## Locating a crystal with a chosen formation energy among crystals of space group Imm2

Among 13 crystals of space group Imm2, we look for one with a formation energy of -1.8990 eV/atom, within 0.1000 eV/atom, calculating the formation energy with vdW-DF-C09 in SIESTA 5.4.2 for one candidate at a time.

For guidance we list the known mean atomic mass of each candidate:

| candidate | mean atomic mass (u) |
|---|---|
| GeSn3C2 | 75.5 |
| Li2GeTe3 | 78.2 |
| GePb3C2 | 119.7 |
| Mg2Zn2CdO5 | 37.2 |
| VBrClO | 45.6 |
| Ir3Ru | 169.4 |
| ZrHfW2Mo2 | 138.2 |
| Sr2IrS2O2 | 66.2 |
| GaIn2As2P | 80.0 |
| HfTiWN3 | 75.4 |
| Li2SnTe3 | 85.9 |
| Sr2OsS2O2 | 65.9 |
| Li2SiTe3 | 70.8 |

Earlier results for crystals of space group Imm2 show that those with a higher mean atomic mass mostly have a higher formation energy, and we use this to guide the choice among them.

1. The search starts with Sr2OsS2O2, which gives -1.7978 eV/atom.
2. Since the value is too high, the next candidate should have a lower mean atomic mass. We chose VBrClO, with 45.6 u, and found -1.8556 eV/atom.

The result falls within the tolerance, so this is the crystal the search was after.